Required strain along [1-100] under uniaxial stress for a target maximum zone-centre phonon frequency without LO shift in TiB2 (P6/mmm)

The maximum zone-centre phonon frequency without LO shift of TiB2 (P6/mmm) depends on the strain along [1-100] under uniaxial stress. Target: 942 cm⁻¹, tolerance 5 cm⁻¹. Each run is a PBEsol calculation in GPAW 26.7.0. The calculations cover -2.4, -1.2, 0, +1.2 and +2.4 %. No other settings are available.

Run 1 at 0 % gives 903 cm⁻¹. The result falls short. A second setting is needed to see the slope. At +1.2 % we get 891 cm⁻¹.

Wrong direction. We move to the other side, to -1.2 %. Result: 939 cm⁻¹. The result is close enough to 942 cm⁻¹. The search ends here, after three runs.